### MgPtSb (half-Heusler): density of states near the Fermi level against thickness of a film with (110) faces

The task is to determine the thickness of a film with (110) faces that brings the density of states near the Fermi level of MgPtSb (half-Heusler) to 0.52 states/eV per atom, allowing a deviation of 0.01 states/eV per atom. Each run is a PBEsol calculation in SIESTA. The crystal structures were relaxed beforehand with PBE. Consider only 4.5, 6.7, 9 and 11.2 Å, since runs at any other setting are not possible here.

The first run, at 6.7 Å, gives 0.56 states/eV per atom. Since the value is too high and one run does not fix the direction, a second point is taken at 9 Å. It gives 0.51 states/eV per atom. The value is accepted. In total, two runs were made.